Pressure as a handle on the volume per atom of AlCo (CsCl type)

Task: find the pressure at which the volume per atom of AlCo (CsCl type) reaches 10.220 Å³, within 0.040 Å³. Each trial is an EAM calculation in LAMMPS. Runs can only be set up at the following settings: 0, 3, 6, 9 and 12 GPa.

The first run, at 0 GPa, gives 10.938 Å³. So far the result is too high, and it is known that pressure lowers the volume per atom. The search therefore continues with 3 GPa and obtains 10.736 Å³. From a linear estimate based on the last two runs, the target lies near 10.7 GPa. The closest setting we can use is 12 GPa, giving 10.233 Å³. This result lies within the tolerance, and the search ends here.